Question: which biaxial strain in the (0001) plane brings the volume per atom of Ni3Pb2S2 (R-3m) to 18.639 Å³, within 0.050 Å³? We use PBE calculations in GPAW to find out. Only the settings -1.5, 0, +1.5 and +3 % can be used for the runs.

First we calculate at 0 %. This gives 18.318 Å³. The value so far is too low. Since stretching a crystal usually gives it more volume, we move to +3 %. It gives 18.963 Å³. A straight line through the last two points crosses the target near +1.5 %. The closest setting we can run is +1.5 %. It gives 18.627 Å³. That meets the target of 18.639 Å³. No more runs are needed.